A search among crystals that contain magnesium for a chosen band gap

This search looks among 9 crystals that contain magnesium for a band gap of 2.2 eV within 0.1 eV. Candidates are taken one by one, and each is calculated with WC in FLEUR. The atomic positions and cell shapes had already been relaxed with r2SCAN, not with the method used for these calculations. The table gives the known mean atomic mass of every candidate.

```
candidate	structure	mean atomic mass (u)
Li2MgSnS4	Pc	36
Mg2PBr	P-6m2	40
Mg3ZnSe4	P-43m	57
MgHgTe2	P-4m2	120
MgZn3S4	P-43m	44
Mg2Cd2Te3Se	Cm	92
MgSn2Pb3Se6	P3m1	113
MgH2	Pbcn	9
MgO	rock salt	20
```

The choice is guided by earlier results for crystals that contain magnesium, in which a higher mean atomic mass mostly goes with a smaller band gap.

1. MgSn2Pb3Se6 is the first candidate. Its result is 0.0 eV.
2. This is too low, so we move to a crystal with a lower mean atomic mass: Mg3ZnSe4, with 57 u. It gives 2.0 eV.
3. A linear estimate from the last two results places the target near a mean atomic mass of 51 u. The nearest remaining candidate is MgZn3S4 (44 u), which yields 2.2 eV.

That is within the tolerance, so the search ends with this crystal.